# Step by step: choosing the biaxial strain in the (001) plane for a wanted volume per atom in ZrHf4N5 (I4/mmm)

The task was to find the biaxial strain in the (001) plane that brought the volume per atom of ZrHf4N5 (I4/mmm) to 11.904 Å³, within 0.040 Å³. Each run was a PET-MAD-S 1.6 calculation done in UPET. We could only run calculations at -2, -1, 0, +1 and +2 %, so we limited the search to these settings.

We started at −1 % and got 11.536 Å³.

We were too low at this stage. Since stretching a crystal usually gives it more volume, we moved to +1 %, on the side that should correct this. That run gave 11.929 Å³. That result fell within the tolerance of the target, and we ended the search after two runs.